**Matching a wanted formation energy within crystals of space group Pa-3**

I searched 14 crystals of space group Pa-3 for a formation energy of −0.27 eV/atom, allowing 0.03 eV/atom either way, calculating one candidate at a time with rev-vdW-DF2 in VASP 6.6.1. Earlier calculations give the mean nearest-neighbour distance for all candidates. I list them below.

| candidate | mean nearest-neighbour distance (Å) |
|---|---|
| MnS2 | 2.28 |
| CrS2 | 2.36 |
| CoTe2 | 2.59 |
| GeS2 | 2.46 |
| MoSe2 | 2.58 |
| SiSe2 | 2.54 |
| MnTe2 | 2.72 |
| TiS2 | 2.45 |
| WS2 | 2.42 |
| TaS2 | 2.48 |
| PdSe2 | 2.51 |
| GeSe2 | 2.56 |
| RuS2 | 2.27 |
| MgSe2 | 2.52 |

Earlier results show that, among crystals of space group Pa-3, a larger mean nearest-neighbour distance mostly goes with a higher formation energy. This guided which candidate I tried next. I started with TaS2, whose formation energy came out as −0.78 eV/atom. The value lies below the target, so I went on to MoSe2, whose mean nearest-neighbour distance is larger (2.58 Å). It gave −0.15 eV/atom. A linear estimate from the last two results points to a mean nearest-neighbour distance of about 2.56 Å. Among those left, GeSe2 with 2.56 Å comes closest, and its result was −0.10 eV/atom. Against the rule of thumb, GeSe2 took the value further from the target. The mean nearest-neighbour distance evidently does not decide everything, but I continued the search. Since the result was too high, the next candidate needed a smaller mean nearest-neighbour distance. I chose PdSe2, with 2.51 Å, and got −0.27 eV/atom. That matches the target of −0.27 eV/atom within the tolerance, which makes this crystal the one sought. The search took four runs.